**LaAgO2 (P6_3/mmc): setting the refractive index by pressure**

Search log for LaAgO2 (P6_3/mmc): which pressure gives a refractive index of 2.21, with a tolerance of 0.01? Each point is a BLYP calculation in the unnamed code. Available settings for the runs: 0, 5, 10 and 20 GPa, and no others.

Run 1, at 0 GPa, comes out at 2.12. Since the opening run already used the extreme setting and fell short, the search can only move one way from here. Running 5 GPa next: 2.15. Going further in the same direction, to 10 GPa, gives 2.17, since the last step did not go far enough. From the last two runs, a linear estimate gives roughly 20.0 GPa. The closest setting that can be run is 20 GPa, and it yields 2.22. That is within tolerance, so the search stops here.